Matching a desired effective electron mass within crystals that contain nitrogen

The aim is to identify, from 12 crystals that contain nitrogen, a crystal whose effective electron mass equals 0.684 mₑ with a tolerance of 0.020 mₑ. Candidates are calculated one after another with PBEsol in the unnamed code. The table below gives the band gap of each candidate, taken from previous calculations.

\begin{tabular}{lr}
\hline
candidate & band gap (eV) \\
\hline
SiGe3Sn2N8 (C2) & 1.289 \\
Ga6AsN5 (P31m) & 0.981 \\
Sc4In3N7 (C2/m) & 0.875 \\
AlInBN3 (P3m1) & 1.048 \\
La3Ti2N3O4 (I-4m2) & 0.943 \\
AlGaInN3 (Cm) & 1.251 \\
ZnCdC2N4 (R-3m) & 2.147 \\
Sn3N4 (I-43d) & 0.297 \\
Sc2AlIn2N5 (C2/m) & 1.512 \\
Sc3Al3Ga2B4N12 (P3) & 1.845 \\
YGaInN3 (P3m1) & 1.203 \\
Al2InN3 (P6\_3mc) & 1.279 \\
\hline
\end{tabular}

The choice of candidates is guided by the observation, from earlier results for crystals that contain nitrogen, that a larger band gap tends to coincide with a larger effective electron mass.

1. The initial calculation, for YGaInN3, returns an effective electron mass of 0.148 mₑ.
2. As this falls short of the target, a crystal with a larger band gap is chosen next: ZnCdC2N4, with 2.147 eV, which gives 0.694 mₑ.

Agreement with 0.684 mₑ is achieved within the tolerance, identifying this crystal as the one sought.